Question: at which biaxial strain in its plane does GaTe (single layer) reach an ionisation energy of 5.400 eV, to within 0.004 eV? The answer comes from LDA calculations run in CP2K. For the structures, we relied on a prior relaxation with r2SCAN. Keep in mind that results exist only at -2, -1, 0, +1 and +2 %.

The search begins at 0 %, with a result of 5.447 eV. Too high so far. To see which way the value moves, we add a run at -2 %, which gives 5.484 eV.

The last two points, joined by a straight line, hit the target at about +2.5 %. At +2 %, the nearest setting on offer, the result is 5.400 eV. This is close enough to the target of 5.400 eV, and the search ends after three runs.

Below is every run from this entry, sorted by when it was made.

| strain (%) | ionisation energy (eV) |
|---|---|
| 0 | 5.447 |
| -2 | 5.484 |
| 2 | 5.400 |